Among 14 films that contain nitrogen, the task is to identify a crystal whose electron affinity equals 2.622 eV within 0.100 eV. Each candidate in turn is calculated with HSE06@PBE in GPAW. The crystal structures used here had been relaxed beforehand with LDA. Earlier calculations give the band gap for each candidate, as shown in the following table.

| candidate | crystal structure | film | band gap (eV) |
|---|---|---|---|
| Si6AsN5O3(110) | – | 14 Å, As at the surface | 1.540 |
| ZnSiN2(11-20) | R3m | 7.6 Å | 2.572 |
| Si6SbN5O3(110) | – | 14 Å, Sb at the surface | 1.228 |
| Al2Ga3N5(110) | – | 8 Å, Al at the surface | 2.935 |
| Ge3N4(0001) | P6_3/m | 7.7 Å | 2.028 |
| Al4As3N(10-10) | – | 14 Å, N at the surface | 1.705 |
| BN(11-20) | wurtzite | 5.1 Å | 5.442 |
| GaInN2(11-20) | P3m1 | 8.3 Å | 1.778 |
| LiSi2N3(110) | Cmc2_1 | 13.7 Å | 5.089 |
| TaNO(001) | P2_1/c | 7.6 Å | 3.146 |
| GaAlN2(11-20) | P3m1 | 4.7 Å | 2.883 |
| B2PN(11-20) | R3m | 8.6 Å | 1.088 |
| MgGeN2(100) | Pna2_1 | 13.7 Å | 2.767 |
| AlN(10-10) | wurtzite | 10.7 Å | 3.967 |

Earlier results for films that contain nitrogen indicate that a larger band gap mostly goes together with a smaller electron affinity. The choice of candidates was based on this. The search begins with Al4As3N(10-10), for which the calculation gives 3.438 eV. As this is above the target, the next candidate is MgGeN2(100), whose band gap of 2.767 eV is larger. Its calculation yields 2.953 eV. A linear estimate from the two most recent results places the target near a band gap of 3.492 eV. Among the crystals left, TaNO(001), with 3.146 eV, is closest and yields 4.483 eV. Against the rule of thumb, TaNO(001) lies further from the target than the previous candidate. Evidently the band gap is not all that counts, and further candidates are considered. With the result too high, BN(11-20) is chosen next for its larger band gap of 5.442 eV. It gives 1.963 eV. The last two results define a straight line that reaches the target at a band gap of about 4.842 eV. Of the candidates not yet calculated, LiSi2N3(110) (5.089 eV) is closest, and its result is 1.354 eV. The calculation for LiSi2N3(110) departs from the expected trend and moves away from the target. This indicates that other factors besides the band gap play a part. The search continues with the remaining candidates. With the result too low, AlN(10-10) is chosen next for its smaller band gap of 3.967 eV. It gives 2.555 eV. The result agrees with the target of 2.622 eV within the tolerance, and the search among the crystals ends here.